The question is which of 9 crystals of space group C2/m has a band gap of 1.5 eV, within 0.1 eV. The band gap is calculated with PBE in GPAW 26.7.0, for one candidate at a time. For each candidate, the formation energy is already known from earlier calculations. The following table gives these values.

```
candidate  formation energy (eV/atom)
Na5I2Cl3                       -1.635
InSn                            0.036
Ca2TiTeO6                      -2.392
Mn5CdTe6                       -0.058
Ge4Sn                           0.026
Ca2HfTeO6                      -2.499
Ni2Cu5                          0.014
KNa3Se2                        -1.007
Pb3SeS2                        -0.546
```

Earlier results for crystals of space group C2/m show that those with a higher formation energy mostly have a smaller band gap. This guides the choice.

The first candidate is InSn. Its band gap comes out as 0.0 eV. This lies below the target. A crystal with a lower formation energy is tried next: KNa3Se2, at -1.007 eV/atom. The result is 1.5 eV. So this crystal meets the target of 1.5 eV. The search stops.